Finding a crystal among crystals of space group Amm2 that has the wanted estimated Vickers hardness

Question: which of 9 crystals of space group Amm2 reaches an estimated Vickers hardness of 7.75 GPa, to within 0.10 GPa? Candidates are run one after another with PET-OMAD-S in UPET 0.3.1. The mean nearest-neighbour distance of every candidate is already known from earlier calculations:

| candidate | mean nearest-neighbour distance (Å) |
|---|---|
| In3BSb2As2 | 2.452 |
| Al4As3P | 2.416 |
| Al2In2SbAs2P | 2.503 |
| AlIn2BSb2As2 | 2.407 |
| Al2Ga2Sb3P | 2.519 |
| GeSn4C3 | 2.248 |
| Si7Ge | 2.356 |
| Al2InBSb2As2 | 2.386 |
| Al2In2SbP3 | 2.462 |

Among crystals of space group Amm2, a larger mean nearest-neighbour distance has mostly gone with a lower estimated Vickers hardness in earlier results, and the search uses that as a guide.

A first calculation for Al2In2SbAs2P gives an estimated Vickers hardness of 4.20 GPa. Since that is too low, we pick Si7Ge, whose mean nearest-neighbour distance is smaller at 2.356 Å. Its result is 7.41 GPa. The result is below the target, so the next candidate should have a smaller mean nearest-neighbour distance. GeSn4C3, with 2.248 Å, comes out at 7.79 GPa. That fits, so the search stops with this crystal.